Selecting from crystals that contain tin by minimum direct gap

Target: minimum direct gap of 1.2 eV ± 0.1 eV among 8 crystals that contain tin. Candidates are calculated one by one with vdW-DF3-opt1 in Quantum ESPRESSO. The table lists the volume per atom of each candidate, taken from earlier calculations.

```
candidate           volume per atom (Å³)
Sn2TeSe (Pmn2_1)                   29.10
SrSnO3 (R-3c)                      13.33
Ba3HfSn2O9 (P-3m1)                 14.26
SnO2 (Pbca)                        12.82
Be2SiSnP4 (I-4)                    18.15
SnS2 (CdI2 type)                   22.71
Ba3ZrSn2O9 (P-3m1)                 14.37
CdSn4S5 (I4)                       23.54
```

In earlier results for crystals that contain tin, volume per atom and minimum direct gap mostly move in opposite directions: a larger volume per atom goes with a smaller minimum direct gap. The next candidate is chosen on that basis.

Starting with SrSnO3: 2.0 eV. To bring the value down, Be2SiSnP4 is chosen for its larger volume per atom (18.15 Å³). Result: 1.2 eV. The result is close enough to 1.2 eV, and the search ends with this crystal.